Volume per atom as a selection criterion for crystals of four elements

A volume per atom of 14.368 Å³, within 0.700 Å³, is the target of this search among 9 crystals of four elements. For each candidate, the volume per atom is obtained from a separate PBE calculation in Quantum ESPRESSO. Known values of the mean atomic mass for the candidates are collected in the table below.

| candidate | structure | mean atomic mass (u) |
|---|---|---|
| AgHgAsS3 | Cc | 79.93 |
| Ta3CrMo2N6 | C2/m | 72.57 |
| Tl12Br8NF | P4/m | 142.04 |
| ZnCdTeSe | Pmm2 | 96.09 |
| ZnGaTlO4 | R3m | 57.64 |
| Ba2HfTiO6 | Amm2 | 59.70 |
| AlNi12Si2Ge | I4/mmm | 53.76 |
| SrSc2ZrO6 | R32 | 36.48 |
| Be3InBi2P | P-6m2 | 84.40 |

Among crystals of four elements, earlier results show that the volume per atom is mostly larger where the mean atomic mass is higher. The candidates are chosen with this in mind.

The search starts with AgHgAsS3, which gives 23.585 Å³. This result is above the target, so a crystal with a lower mean atomic mass is taken next: AlNi12Si2Ge, whose mean atomic mass is 53.76 u. It gives 11.078 Å³. A linear estimate from the last two results places the target near a mean atomic mass of 60.64 u. The closest remaining candidate is Ba2HfTiO6, at 59.70 u, which yields 14.292 Å³. The target is met by Ba2HfTiO6, with a value of 14.292 Å³. The search required three runs.